# Adjusting biaxial strain in the (0001) plane to reach a target in-plane stress for AlGaSbAs (P3m1)

Which biaxial strain in the (0001) plane gives AlGaSbAs (P3m1) an in-plane stress of 1.9 GPa, within 0.2 GPa? Each run is a PBEsol calculation in GPAW. Only the settings -2, -1, +1 and +2 % are open for runs.

Initial setting -1 % gives -1.5 GPa. The value so far is too low. Since more stretching needs more tensile stress, the next setting is +2 %, which gives 2.6 GPa. Between -1 % and +2 % the result crosses the target. Trying +1 %: 1.4 GPa. The search ends without a match. +1 % and +2 % are neighbours among the available settings, and their results bracket 1.9 GPa without either falling within the tolerance. Closest is +1 %, with 1.4 GPa. Linear interpolation puts the target at about +1.4 %.